**Tuning the volume per atom of Zr3GeO8 (Pmmm) by varying the strain along [010] under uniaxial stress**

The task is to find the strain along [010] under uniaxial stress that gives Zr3GeO8 (Pmmm) a volume per atom of 12.209 Å³ within 0.010 Å³. Each run is a PET-MAD-S 1.6+D3(BJ) calculation in UPET. We can run the calculations at 0, +1, +2 and +3 % and at no other setting.

The first run is at 0 % and gives 11.962 Å³. So far the value is too low. The next setting follows from the fact that stretching a crystal usually gives it more volume, which points to +2 %. Its result is 12.125 Å³. The straight line through the two most recent points crosses the target at about +3.0 %. Running at +3 %, the nearest option, gives 12.209 Å³. That meets the target within the tolerance, and the search ends there.